I now ask what shear strain between [0001] and [1-100] brings the Fermi velocity of Zr (hcp) to 3.66 ×10⁵ m/s, allowing a tolerance of 0.01 ×10⁵ m/s. To find out, I carried out a series of r2SCAN calculations in Quantum ESPRESSO 7.5. The geometries come from an earlier relaxation with PBE. The available data are limited to the settings 0, +1.12, +2.25 and +3.38 %.

The first run, at +2.25 %, gives 3.70 ×10⁵ m/s. That is too high, but from one point alone I cannot tell which direction lowers it. I therefore tried 0 % and obtained 3.79 ×10⁵ m/s. Drawing a straight line through the two most recent points, I expect the target at about +3.3 %. The nearest setting I can use is +3.38 %, giving 3.66 ×10⁵ m/s. This lies within the tolerance of the target, so I end the search here, after three runs.